A search for a target minimum direct gap of W2Se3S (P3m1) by adjusting the strain along [1-100] under uniaxial stress

For W2Se3S (P3m1), the strain along [1-100] under uniaxial stress is varied until the minimum direct gap reaches 1.703 eV within 0.005 eV, with each run calculated by GFN1-xTB in tblite 0.8.0. At settings other than -1.5, -1, -0.5 and 0 %, no runs could be done.

We start at 0 %, which gives 1.667 eV.

With the first run at the limit of the range and its value too low, only the settings on the far side were left to try. -1 % came next and gave 1.734 eV.

A linear estimate based on the last two runs points to about -0.54 %. We therefore run at -0.5 %, the closest available setting, and obtain 1.700 eV.

This is within the tolerance, so the search ended after three runs.